Among 12 films with (110) faces that contain selenium, we look for one whose electron affinity is 3.99 eV, give or take 0.04 eV, using HSE06 in VASP 6.6.1 to calculate one candidate after another. The structures themselves come from an earlier relaxation with PBE.

Each candidate's band gap has been calculated before. The values are as follows.

```
candidate       crystal structure                     film  band gap (eV)
Si7Se2S12(110)                  –  14 Å, Se at the surface            3.1
GeSe2(110)                  I-42d                   12.8 Å            2.4
HgSe(110)             zinc blende                    6.6 Å            1.4
InCuSe2(110)                I-42d                    8.3 Å            1.5
AlAgSe2(110)                I-42d                   10.7 Å            2.6
CdSe(110)             zinc blende                    8.7 Å            2.2
CaSe(110)               rock salt                   10.5 Å            2.6
PbSe(110)               rock salt                   13.2 Å            1.5
InAgSe2(110)                I-42d                    6.6 Å            2.2
GaCuSe2(110)                I-42d                    4.0 Å            2.8
ZnSe2(110)                   Pa-3                    6.7 Å            1.6
HgCdSe2(110)               Pmn2_1                   11.4 Å            1.5
```

Among films with (110) faces that contain selenium, a larger band gap has mostly gone with a smaller electron affinity in earlier results, and the search uses this to pick candidates. The search starts with CaSe(110), whose electron affinity turns out to be 2.24 eV. The value is below the target, so the next choice is HgSe(110), with a smaller band gap of 1.4 eV, and it gives 4.48 eV. A straight-line estimate from the last two runs calls for a band gap of around 1.7 eV. Next comes ZnSe2(110), the nearest remaining candidate at 1.6 eV, which gives 4.00 eV. This is the crystal the search was looking for, found after three runs.